My aim was to find the pressure for which the mean nearest-neighbour distance of FeCu6GeS8 (F-43m) comes to 2.15 Å with an accuracy of 0.01 Å. I did this with PBEsol in VASP. My calculations are limited to the settings 0, 5, 10 and 20 GPa.

I started at 5 GPa and got 2.18 Å. Because pressure usually brings the atoms closer together, and my value was too high, I tried 20 GPa next and obtained 2.10 Å. A straight line through the last two runs reaches the target at about 10.6 GPa. The nearest setting I could use was 10 GPa, and it gave 2.15 Å. The result is within the tolerance, which ended the search after three runs.